# Setting the volume per atom of CoCu6Ag (P4/mmm) through the biaxial strain in the (001) plane

The question here is at which biaxial strain in the (001) plane the volume per atom of CoCu6Ag (P4/mmm) reaches 12.500 Å³, within 0.010 Å³. I answered it with SevenNet-0 calculations in SevenNet. Keep in mind that we can run it at -3, -2, -1 and 0 %, and at no other setting.

Starting at 0 %, the result was 12.552 Å³. Up to now the value is too high. It is known that stretching a crystal usually gives it more volume. Following that, the search moves on to -1 %, where the result is 12.496 Å³. This result is close enough to 12.500 Å³, so no further runs are needed. The search took two runs in total.